### Finding a crystal with a target density of states near the Fermi level among films that contain tungsten

Among 10 films that contain tungsten, I looked for one with a density of states near the Fermi level of 0.94 states/eV per atom (within 0.02 states/eV per atom), calculating candidates one by one with PBEsol in GPAW. Listed here is the mean nearest-neighbour distance of each candidate, as obtained in earlier calculations.

```
candidate        crystal structure                     film  mean nearest-neighbour distance (Å)
TaW(100)                         –  10 Å, Ta at the surface                                2.693
Ta2Nb3WC6(100)                C2/m                    9.4 Å                                2.144
WMo2(0001)               CdI2 type                    8.2 Å                                2.571
Ta2VW3(010)                   Cmmm                    6.8 Å                                2.682
Zr3Ru2WSi3(010)               Amm2                    5.9 Å                                2.545
CuW(100)                    P4/nmm                    7.9 Å                                2.499
W3Mo(010)                     Immm                    6.7 Å                                2.666
NbW(100)                      Cmmm                    8.0 Å                                2.668
Ta4WC5(010)                   Immm                    8.8 Å                                2.115
TiWC(11-20)                   P3m1                    7.5 Å                                2.053
```

The choice of the next candidate is guided by earlier results for films that contain tungsten, in which a larger mean nearest-neighbour distance mostly coincided with a higher density of states near the Fermi level.

Starting with TiWC(11-20), the result is 0.79 states/eV per atom.

The value is too low. Moving to a larger mean nearest-neighbour distance, the next candidate was Ta2Nb3WC6(100), with 2.144 Å, and it gave 0.39 states/eV per atom.

This result for Ta2Nb3WC6(100) runs against the expected trend, so the mean nearest-neighbour distance cannot be relied on entirely. Since the result is below the target, I chose a crystal with a larger mean nearest-neighbour distance, namely TaW(100) (2.693 Å), which gave 1.24 states/eV per atom.

A linear estimate from the last two results points to a mean nearest-neighbour distance near 2.499 Å. The closest remaining candidate is CuW(100), at 2.499 Å, which gives 0.87 states/eV per atom.

A linear estimate from the last two points places the target near a mean nearest-neighbour distance of 2.536 Å. The closest remaining candidate is Zr3Ru2WSi3(010), at 2.545 Å, which yielded 0.94 states/eV per atom.

This crystal is accordingly the one that was being looked for, and no further candidates need to be examined.